### Finding the share of Sr replaced by Pb that gives SrO (rock salt) the wanted lattice parameter a

Using SevenNet-0 in SevenNet, I search for the share of Sr replaced by Pb at which the lattice parameter a of SrO (rock salt) equals 5.267 Å, within 0.004 Å. I can only run the calculation at the following settings: 0, 25, 50, 75 and 100 %.

I start with a run at 25 % and obtain 5.226 Å.

Since the result lies below the target and one run says nothing about the direction, I add a run at 0 %, which gives 5.208 Å.

A straight line through the last two runs reaches the target at about 82 %. The nearest setting available is 75 %, which gives 5.255 Å.

If I draw a straight line through the last two results, it meets the target near 94 %. I run the closest available setting, 100 %, and obtain 5.276 Å.

Between the neighbouring settings 75 % and 100 % the result passes 5.267 Å, but neither of them comes within the tolerance. Of the two, 100 % is closer, giving 5.276 Å. If I draw a straight line between them, it meets the target at roughly 89 %.

The following table gives all of these runs in the order in which I made them.

```
share replaced (%)  a (Å)
25                  5.226
0                   5.208
75                  5.255
100                 5.276
```